### BN (rock salt): shortest interatomic distance against isotropic strain

This search varies the isotropic strain for BN (rock salt). The target is a shortest interatomic distance of 1.69 Å, give or take 0.01 Å. The calculations use PBEsol in the unnamed plane-wave code. Calculations can be done for -5.11, -3.04, 0, +2.47 and +5.74 % and for no other setting.

The first run, at +2.47 %, gives 1.78 Å. The current value is too high. The next setting follows from physics, because stretching the lattice lengthens the bonds. We choose -3.04 %. It yields 1.69 Å. The run at -3.04 % gives 1.69 Å, which meets the target of 1.69 Å. The search took two runs.